## Progress report: searching crystals that contain titanium for a chosen Debye temperature

This search covers 13 crystals that contain titanium. The aim is a Debye temperature of 292.1 K, with a tolerance of 20.0 K, and the Debye temperature is computed with PET-OMat-S in UPET 0.3.1 for one candidate at a time.

For each candidate, the volume per atom is known from previous calculations, as listed below.

```json
[
  {"candidate": "TiMoN2", "structure": "Cc", "volume per atom (Å³)": 10.00},
  {"candidate": "TiNb2CN2", "structure": "P-6m2", "volume per atom (Å³)": 10.93},
  {"candidate": "Ti2V2NiSi3", "structure": "Pm", "volume per atom (Å³)": 13.91},
  {"candidate": "TiTaAg2", "structure": "P4/mmm", "volume per atom (Å³)": 17.40},
  {"candidate": "Zr2Ti2VN5", "structure": "Immm", "volume per atom (Å³)": 10.63},
  {"candidate": "TiGa12", "structure": "Im-3", "volume per atom (Å³)": 18.04},
  {"candidate": "HfTi2VO8", "structure": "P-1", "volume per atom (Å³)": 11.11},
  {"candidate": "Ti2NbAl12Mo", "structure": "P4/mmm", "volume per atom (Å³)": 15.66},
  {"candidate": "Ti3Ta3Al2", "structure": "R32", "volume per atom (Å³)": 17.13},
  {"candidate": "HfTi3Si4Ge4", "structure": "C2", "volume per atom (Å³)": 15.69},
  {"candidate": "Ti2W5", "structure": "C2/m", "volume per atom (Å³)": 16.17},
  {"candidate": "HfTiC2", "structure": "P4/mmm", "volume per atom (Å³)": 11.46},
  {"candidate": "Ti2V2Si3Ge", "structure": "Pm", "volume per atom (Å³)": 14.38}
]
```

A useful guide comes from earlier results for crystals that contain titanium: where the volume per atom is larger, the Debye temperature is mostly lower.

Our first calculation was for Ti2V2Si3Ge. Its Debye temperature is 536.0 K.

The target lies lower, so we went to a crystal with a larger volume per atom: TiGa12, at 18.04 Å³, which gives 170.6 K.

From a linear estimate through the last two points, the target corresponds to a volume per atom near 16.82 Å³. The closest candidate left is Ti3Ta3Al2, at 17.13 Å³, which yields 290.2 K.

This time the result is within the tolerance: Ti3Ta3Al2 has 290.2 K, found after three runs.